Finding the biaxial strain in its plane at which GeS2 (single layer) reaches a target band gap

Which biaxial strain in its plane gives GeS2 (single layer) a band gap of 1.245 eV, to within 0.008 eV? This is determined by calculations with PBE in GPAW 26.7.0. The available settings are -0.8, 0, +0.8 and +1.6 %, and runs at any other setting are not possible.

Run 1, at 0 %: 1.355 eV. Too high. To find the direction, a second run follows at +0.8 %, giving 1.302 eV. A linear estimate from the last two runs puts the target near +1.66 %. The next run is at +1.6 %, the closest setting available, and gives 1.249 eV. That meets the target of 1.245 eV. Search complete.